Setting the density of Zn3CdSe2S2 (P3m1) by biaxial strain in the (0001) plane

This search determines the biaxial strain in the (0001) plane that brings the density of Zn3CdSe2S2 (P3m1) to 4.95 g/cm³ (tolerance 0.01 g/cm³). Each run is a SevenNet-l3i5 calculation in SevenNet. Runs are available only at -3.6, -2.4, -1.2 and 0 %.

We begin at -2.4 % and obtain 4.88 g/cm³. The result so far is too low. Since stretching a crystal usually lowers its density, the next run uses -3.6 %, which gives 4.95 g/cm³. This is within the tolerance, and the search ends.